Tuning the minimum direct gap of SiO2 (rutile) by strain along [110] under uniaxial stress

To establish the strain along [110] under uniaxial stress at which the minimum direct gap of SiO2 (rutile) equaled 5.38 eV to within 0.02 eV, a series of PBE calculations was run in FLEUR MaX-R8.1. All calculations used structures previously relaxed with PBEsol. Only the settings -2, -1, 0, +1 and +2 % were available for the calculations.

The search began at +1 %, which gave 5.30 eV. The first value was too low. To find the direction of change, a run at 0 % was added, yielding 5.39 eV. The result was accordingly accepted as matching the target of 5.38 eV, and the search was stopped. Exactly 5.38 eV would be reached at about +0.11 %, as estimated by interpolation between the runs.